11 crystals that contain selenium are candidates. Target minimum direct gap: 1.898 eV, within 0.060 eV. Each is calculated in turn with r2SCAN in GPAW. All structures had been relaxed with PBE before these calculations.

Mean atomic mass is known for all candidates and listed here:

| candidate | structure | mean atomic mass (u) |
|---|---|---|
| GaCuSe2 | I-42d | 73 |
| Ga2Cu2Se3S | C2 | 67 |
| K8Te3Se | Pm-3m | 65 |
| TiSnSe4 | I-4m2 | 80 |
| Zn3Cd5SeS7 | P3m1 | 66 |
| K2Na3Ag3Se4 | Cm | 66 |
| Zn2SeS | R3m | 60 |
| Mg4ZnSe5 | I4/m | 56 |
| SnPb2Se4 | Ama2 | 121 |
| CsReSe4 | I4_1/amd | 106 |
| CdPbTeSe | R3m | 132 |

The choice is guided by earlier results for crystals that contain selenium: where the mean atomic mass is higher, the minimum direct gap is mostly smaller.

1. Start with CdPbTeSe. Its minimum direct gap is 1.169 eV.
2. The result is too low, so CsReSe4 follows, its mean atomic mass lower at 106 u. Result 0.809 eV.
3. Against the rule of thumb, CsReSe4 lies further from the target. Mean atomic mass is not the whole story. Continuing. Since the result lies below the target, the next candidate should have a lower mean atomic mass. The crystal Zn3Cd5SeS7, with 66 u, gives 1.101 eV.
4. The value lies below the target, and a candidate with a lower mean atomic mass is taken: Zn2SeS (60 u), which gives 1.889 eV.

That meets the target. The search ends with this crystal after four runs.